**Which of the films with (110) faces has the wanted minimum direct gap**

This record follows a search through 8 films with (110) faces for a minimum direct gap of 4.055 eV, within 0.080 eV. Each candidate is calculated in turn with RPBE, using SIESTA 5.4.2. Earlier calculations provide the mean nearest-neighbour distance for all candidates. They are collected here.

| candidate | crystal structure | film | mean nearest-neighbour distance (Å) |
|---|---|---|---|
| TiO2(110) | rutile | 13.1 Å | 1.8821 |
| ZrSiO4(110) | I4_1/amd | 7.0 Å | 1.7478 |
| SiGeO4(110) | I4_1md | 4.3 Å | 1.7725 |
| LuN(110) | rock salt | 10.1 Å | 2.2569 |
| AlN(110) | zinc blende | 14.0 Å | 1.8813 |
| Sn4PbTe5(110) | I4/mmm | 6.4 Å | 3.0187 |
| KNaAu2(110) | P4/mmm | 5.3 Å | 3.1463 |
| BSb(110) | zinc blende | 7.4 Å | 2.2721 |

The choice is guided by what earlier results show for films with (110) faces: where the mean nearest-neighbour distance is larger, the minimum direct gap is mostly smaller. For the first candidate, BSb(110), the minimum direct gap comes out as 1.110 eV. Since the value falls short of the target, ZrSiO4(110) was taken next because of its smaller mean nearest-neighbour distance of 1.7478 Å. The result is 4.098 eV. This crystal is the one the search was for. It took two runs to find it.